Which of 12 crystals of space group Fm-3m has a formation energy of -1.43 eV/atom, within 0.10 eV/atom? The formation energy is calculated with RPBE in SIESTA, one candidate at a time.

Here are the volumes per atom of all candidates, taken from earlier calculations.

```
candidate   volume per atom (Å³)
K2NbSbO6                    13.5
Ba2TiSnO6                   14.3
Ba2NbAlO6                   13.3
Cs2CdHgCl6                  31.7
La3In                       35.0
Cs2NaLaCl6                  36.3
Ba2HfTiO6                   14.2
Cs2LaAgCl6                  35.7
Sr3In                       41.9
Ba2SnPbO6                   16.4
Cs6TeSF2                    41.9
Ba2LaPO6                    14.6
```

In previous results for crystals of space group Fm-3m, the formation energy is mostly higher when the volume per atom is larger. That trend guides which candidate to try.

The first candidate is La3In, with a formation energy of -0.14 eV/atom. Since the value lies above the target, we take Ba2SnPbO6, whose volume per atom is smaller at 16.4 Å³. Its result is -1.76 eV/atom. Too low, so a larger volume per atom is wanted next. Cs2CdHgCl6, with 31.7 Å³, gives -1.63 eV/atom. After three runs, the search ends without a match. The results so far, together with the rule that guided the search, place the wanted volume per atom between 31.7 Å³ and 35.0 Å³, but none of the untried candidates falls in that range. The closest result was that of Cs2CdHgCl6, at -1.63 eV/atom.